At which biaxial strain in the (001) plane does Ba2TiSnO6 (P4/mmm) reach a strain normal to the plane of 0.60 %, within 0.10 %? I worked this out with PBE calculations in the unnamed code. Keep in mind that the calculations can only be done at -1.6, -0.8, +0.8 and +1.6 %.

Starting at -1.6 %, the calculation gave 1.19 %. With the current value too high, and given that a crystal that is stretched in a plane usually gets thinner across it, the sensible next step was -0.8 %. It produced 0.58 %. With that, the target of 0.60 % is met within the tolerance, and the search is done.